# Crystals of space group I-4: screening for a target shear modulus

Among 12 crystals of space group I-4, a crystal with a shear modulus of 27.4 GPa is sought, within a tolerance of 1.0 GPa. Each candidate is calculated in turn, with MACE-MPA-0 in MACE. Earlier calculations provide the mean nearest-neighbour distance for every candidate, as given in the following table.

```
candidate   mean nearest-neighbour distance (Å)
ZrNbSi2O8                                 1.751
SiGeSn2O8                                 1.796
AlIn4SbP4                                 2.519
Zn4SiGeO8                                 1.794
GaPO4                                     1.596
AgSiBO4                                   1.643
Mg2SiGeAs4                                2.458
Ca2MgGe2Pb                                2.989
MgZn4S5                                   2.369
Mg4SiSnO8                                 1.857
La8Sn5Pb                                  3.270
Li2CdSiTe4                                2.647
```

Previous results for crystals of space group I-4 point to an opposing tendency, namely that a larger mean nearest-neighbour distance mostly accompanies a lower shear modulus. This informs the choice. First, La8Sn5Pb was calculated, giving 23.3 GPa. The value lies below the target. The next calculation was for Li2CdSiTe4, which has a smaller mean nearest-neighbour distance (2.647 Å), and the result was 10.3 GPa. The result for Li2CdSiTe4 moved away from the target, contrary to the rule of thumb. The mean nearest-neighbour distance is evidently not the sole factor. The search continues. As the value is too low, the search moved to a smaller mean nearest-neighbour distance, choosing MgZn4S5 (2.369 Å). The calculation gave 27.3 GPa. This identifies the crystal in question, and no further candidates were examined.